I wanted to find the share of La replaced by Sc at which LaS (rock salt) has a mean nearest-neighbour distance of 2.91 Å (tolerance 0.02 Å), so I ran Quantum ESPRESSO 7.5 with PBEsol at several settings. The settings available to me are 0, 33.3, 66.7 and 100 %, and nothing in between.

The first calculation was at 100 %. It came out at 2.57 Å. The value from my first run was too low, and that run had used the last setting available in that direction. That left one side only, so I tried 66.7 % and got 2.61 Å. Still not far enough, so I pushed on to 33.3 %, which gave 2.73 Å. That moved toward the target, though not enough. I continued to 0 % and got 2.90 Å. This is close enough to 2.91 Å, and the search ended with that run.